**Selection of a crystal by extinction coefficient at 193 nm from crystals of four elements**

Among 11 crystals of four elements, the search looks for an extinction coefficient at 193 nm of 0.66, allowing 0.06. Each candidate is calculated separately with r2SCAN in VASP. Structural relaxation was done in advance, with PBEsol. Known values of the band gap, from previous calculations, for all candidates:

\begin{tabular}{lr}
\hline
candidate & band gap (eV) \\
\hline
ZrZnAg2Se4 (I-42m) & 1.23 \\
Ge4TeSeS2 (Pm) & 0.00 \\
Cu2HgSnTe4 (I-4) & 0.00 \\
LaLu4Y3O12 (Pm) & 4.99 \\
KNa3H4S4 (P1) & 3.55 \\
K3NaH4S4 (P1) & 3.48 \\
Cu2HgSnSe4 (I-4) & 0.00 \\
LaLu2YO6 (Pmn2\_1) & 5.00 \\
Cu2HgSnS4 (I-4) & 0.00 \\
ZrZnCu2Se4 (I-42m) & 1.02 \\
Lu2NbVO8 (C2) & 2.98 \\
\hline
\end{tabular}

Earlier results for crystals of four elements show that those with a larger band gap mostly have a lower extinction coefficient at 193 nm. This guides the choice of candidates.

1. Run 1: Cu2HgSnTe4, with an extinction coefficient at 193 nm of 2.12.
2. Since the value is above the target, the search moves to a larger band gap. LaLu4Y3O12, at 4.99 eV, yields 0.76.
3. The result exceeds the target. Next comes LaLu2YO6, whose band gap is larger at 5.00 eV. Result: 0.69.

This matches 0.66 within the tolerance. The search ends here.